Target: a formation energy of -0.2940 eV/atom, within 0.0200 eV/atom, among 11 crystals of space group P3m1. Candidates are calculated sequentially with PBE+D3(BJ) in ABINIT.

Each candidate's mean atomic mass has already been determined and is shown in the following table.

\begin{tabular}{lr}
\hline
candidate & mean atomic mass (u) \\
\hline
Bi2Sb4Te5Se & 135.16 \\
Zn2PI & 72.16 \\
CuI & 95.22 \\
Hg2PI & 139.76 \\
SnSeS & 76.58 \\
Cd2PI & 95.67 \\
Mg2PI & 51.62 \\
Bi6Te5Se & 164.24 \\
HgPbI4 & 152.56 \\
Sn2SeS3 & 68.76 \\
Al4TeSe2S & 53.19 \\
\hline
\end{tabular}

Among crystals of space group P3m1, a higher mean atomic mass has mostly gone with a higher formation energy in earlier results. The search uses this to decide which candidate to try.

The search starts with Al4TeSe2S. Its formation energy comes out at -0.5893 eV/atom. Too low. The next choice is Cd2PI, whose mean atomic mass of 95.67 u is higher, and it yields -0.2774 eV/atom. This crystal meets the target of -0.2940 eV/atom, which concludes the search after two runs.